## Finding the biaxial strain in the (001) plane that gives MgSiO3 (Pbcn) the wanted strain normal to the plane

The task here is to find the biaxial strain in the (001) plane at which MgSiO3 (Pbcn) has a strain normal to the plane of 0.776 %, allowing 0.100 % either way. The calculations use PET-OMAD-S+D3(BJ) in UPET. I can only run the calculation at the following settings: -2.4, -1.2, +1.2 and +2.4 %.

I start with a run at +1.2 % and obtain −0.697 %. My result is too low at this point. Since a crystal that is stretched in a plane usually gets thinner across it, the next setting should be −2.4 %. It gives 1.435 %.

A straight line through the last two runs reaches the target at about −1.3 %. The nearest setting available is −1.2 %, which gives 0.718 %. This result lies within the tolerance of the target value, so no further run is needed.